# The biaxial strain in the (001) plane needed for a target in-plane stress in Cu3Ag2Se4 (P-43m)

For Cu3Ag2Se4 (P-43m) we search for the biaxial strain in the (001) plane that gives an in-plane stress of 0.18 GPa within 0.04 GPa. Each run is a SevenNet-l3i5 calculation in SevenNet. Calculations can be done at -1.6, -0.8, +0.8 and +1.6 %, and at no other setting.

The first run, at +1.6 %, gives 0.37 GPa.
The current result is too high. It helps to recall that more stretching needs more tensile stress. Following that, we moved to −0.8 %, with a result of −0.16 GPa.
Drawing a straight line through the last two points puts the target near +0.74 %. So we go to +0.8 %, which gives 0.17 GPa.
This is close enough to the target of 0.18 GPa, and the search stops after three runs.